### Picking out one of the films that contain gallium by its ionisation energy

Here 14 films that contain gallium are screened for an ionisation energy of 5.75 eV, with a tolerance of 0.08 eV, by calculating one candidate after the other with r2SCAN in VASP.

The table below lists the mean nearest-neighbour distance for each candidate, taken from earlier calculations.

```
candidate	crystal structure	film	mean nearest-neighbour distance (Å)
GaIn2Sb3(100)	Imm2	9.0 Å	2.7151
Al2GaSb3(010)	Imm2	13.1 Å	2.6621
LiGaPb2O6(10-10)	P-31m	9.3 Å	1.9340
AlGa3As3P(010)	Cm	4.0 Å	2.3460
Ga2InSb3(010)	Imm2	20.2 Å	2.6782
GaInO3(11-20)	R3c	10.5 Å	1.9402
GaAs(11-20)	wurtzite	4.1 Å	2.3883
AlGa2As3(110)	Cmc2_1	11.8 Å	2.4223
GaB2As3(100)	Imm2	3.6 Å	2.0603
AlGaS3(010)	Cc	12.8 Å	2.2255
GaAgSe2(110)	I-42d	6.3 Å	2.4132
Ga2In3P5(100)	C2	9.0 Å	2.4225
GaIn2AsP2(010)	Imm2	6.1 Å	2.4554
Ga2AsP(11-20)	R3m	5.9 Å	2.3635
```

Earlier results for films that contain gallium show that those with a larger mean nearest-neighbour distance mostly have a lower ionisation energy, which helps guide the choice of the next candidate. Starting with AlGa2As3(110), the calculation gives 5.37 eV. As the result lies below the target, the search continues with AlGa3As3P(010), where the mean nearest-neighbour distance is smaller at 2.3460 Å, and obtains 5.68 eV. This is the one we were after, which ends the search after two runs.